The question here is at which shear strain between [100] and [001] the band gap of BaHf2PbO6 (P4/mmm) reaches 4.846 eV, within 0.006 eV. We answer it with HSE06@PBE calculations in GPAW. Before these calculations, all structures had been relaxed with r2SCAN. Runs can be done at 0, +1.8, +3.6 and +5.4 %, but not at any setting in between or beyond.

Our starting point is 0 %, which gives 4.863 eV.

The value from the first run, taken at one end of the settings, is too high. Settings on one side are all that is left to try. Next comes +1.8 %, giving 4.848 eV.

That is close enough to the target of 4.846 eV, so the search ends after two runs.